Which of 12 crystals of space group Cm has a band gap of 3.920 eV, within 0.100 eV? The band gap is calculated with PBEsol in SIESTA, one candidate at a time. Relaxation of the crystal structures preceded these calculations and was carried out with PBE.

As a guide, the following table gives the mean atomic mass of each crystal, already known.

```
candidate    mean atomic mass (u)
Al3BP4                       27.0
Al3BSb4                      72.3
Al3BiO6                      38.6
Al3Cu4AgPt2                  83.3
GaInP2                       61.6
Nb3Co3Ni5                    68.1
Ga5Sb2As3                    81.7
InB2N3                       29.7
Al3In2CuO8                   35.9
Al2GaN3                      27.6
Al3BN4                       18.5
Al3BAs4                      48.9
```

Previous results for crystals of space group Cm reveal that the mean atomic mass and the band gap tend to move in opposite directions, those with a higher mean atomic mass mostly having a smaller band gap. This helps to narrow the search. The search starts with Al3BP4, which gives 0.790 eV. With the value below the target, Al3BN4 is chosen for its lower mean atomic mass of 18.5 u. Its result is 3.853 eV. The result identifies this crystal as the one sought, which concludes the search.